Among 10 crystals of three elements, one with an effective electron mass of 2.3 mₑ, within 0.1 mₑ, is sought. Calculations use r2SCAN+rVV10 in VASP 6.6.1, one candidate per run. Crystal structures were relaxed beforehand with HSE06+D3. The candidates and their band gaps, from earlier calculations:

```
candidate  structure  band gap (eV)
HgH6C2        P2_1/c           4.53
AlSbCl6         C2/m           3.91
AlSbI6          C2/m           2.42
ScSiTe3        P-31m           0.81
AlSbBr6         C2/m           3.16
P2Te2S          R-3m           0.41
H7C11N        P2_1/c           2.33
YSiTe3         P-31m           1.14
As2Te2S         R-3m           0.75
In2TeSe        P-3m1           0.64
```

The choice is guided by earlier results for crystals of three elements: where the band gap is larger, the effective electron mass is mostly larger as well.

Starting with ScSiTe3, the calculated effective electron mass is 0.5 mₑ. AlSbI6 follows, chosen for its larger band gap of 2.42 eV. Result: 1.2 mₑ. The value is too low. AlSbBr6, whose band gap is larger at 3.16 eV, gives 2.3 mₑ. That meets the target within the tolerance. This crystal is the one sought, and the search ends here.